Tuning the minimum direct gap of InBO3 (R-3c) by biaxial strain in the (0001) plane

Calculations with PBEsol in VASP 6.6.1 were used to determine the biaxial strain in the (0001) plane for which InBO3 (R-3c) reaches a minimum direct gap of 3.377 eV, within 0.008 eV. The available runs are restricted to -1.5, -1, -0.5 and 0 %, and intermediate settings were not computed.

Starting at 0 %, we obtain 3.266 eV.

With the first run at an extreme setting giving too low a value, there was only one way to go, and -1 % was run next, giving 3.375 eV.

The result falls within the tolerance, so no further runs are needed. In total the search took two runs.